# Matching a set lattice parameter a within a group of crystals of space group P31m that contain arsenic

The search looks among 10 crystals of space group P31m that contain arsenic for one with a lattice parameter a of 7.70 Å, within 0.07 Å. Each candidate is calculated in turn with PET-OMAD-S in UPET.

The table lists the candidates with their known mean atomic mass.

| candidate | mean atomic mass (u) |
|---|---|
| Al5InAs6 | 58.3 |
| AlGa5As6 | 68.8 |
| Sr3Zn6Sb5As | 89.3 |
| Al6AsN5 | 25.6 |
| In6Sb3As2P | 102.9 |
| In6Sb3AsP2 | 99.3 |
| Ga6As5N | 67.2 |
| AlGa2In3As6 | 80.0 |
| Al6AsP2N3 | 28.4 |
| Al6As2PN3 | 32.1 |

For crystals of space group P31m that contain arsenic, earlier results link a higher mean atomic mass with a larger lattice parameter a in most cases. The choice of the next candidate followed this rule.

First, In6Sb3AsP2 is tried. It gives a lattice parameter a of 7.60 Å. The result is too low. The next crystal, In6Sb3As2P, has a higher mean atomic mass of 102.9 u. It yields 7.65 Å. This crystal is the one sought. The search needed two runs in total.